Among 11 crystals that contain zirconium, a crystal with a minimum direct gap of 2.787 eV, within 0.070 eV, is sought. Candidates are calculated one after another with PBE, using VASP.

The following table gives, for each candidate, the formation energy taken from earlier calculations.

| candidate | structure | formation energy (eV/atom) |
|---|---|---|
| Y2ZrO5 | Cmcm | −3.558 |
| BaZr2PbO6 | Cm | −2.893 |
| ZrHfO4 | P4/mmm | −3.433 |
| CaZrAl2O6 | R32 | −3.062 |
| ZrHf2SnO8 | P-42m | −2.993 |
| SrZr2PbO6 | I-42m | −2.901 |
| MgZrO3 | R3c | −3.135 |
| Zr2HfTiO8 | I-4 | −3.345 |
| ZrHf3O8 | Amm2 | −3.491 |
| ZrZnSeC | P3m1 | 0.011 |
| ZrGeO4 | P2_1 | −2.430 |

Earlier results for crystals that contain zirconium show that those with a higher formation energy mostly have a smaller minimum direct gap. This guides the choice of candidates.

The search starts with ZrHf3O8, for which the calculation gives 4.471 eV. To bring the result down, a candidate with a higher formation energy is needed. The next calculation is for ZrGeO4, with a formation energy of −2.430 eV/atom, and gives 3.015 eV. Since the value exceeds the target, the next candidate should have a higher formation energy. The calculation for ZrZnSeC, whose formation energy is 0.011 eV/atom, gives 0.850 eV. After three runs, the search ends without a crystal at the target of 2.787 eV. The results obtained and the search rule place the expected formation energy between −2.430 eV/atom and 0.011 eV/atom, but no candidate that remains untested lies in that range. The nearest value was recorded for ZrGeO4, at 3.015 eV.